## Worked example: which strain along [001] under uniaxial stress yields the wanted volume per atom for ScTaSi2O8 (I-4m2)

The task is to find the strain along [001] under uniaxial stress that brings the volume per atom of ScTaSi2O8 (I-4m2) to 10.73 Å³, within 0.01 Å³. Each run is a calculation with PBE in GPAW 26.7.0. The allowed settings are -2, -1, 0, +1 and +2 %, and no others.

We begin at 0 %. The result is 10.69 Å³.

The value so far is too low. We know that stretching a crystal usually gives it more volume. This tells us which side to search. The next setting is +2 %, and it gives 10.77 Å³.

A straight line through the last two runs reaches the target at about +1.0 %. The nearest available setting is +1 %. It gives 10.73 Å³.

The result agrees with the target 10.73 Å³ within the tolerance. We stop after three runs.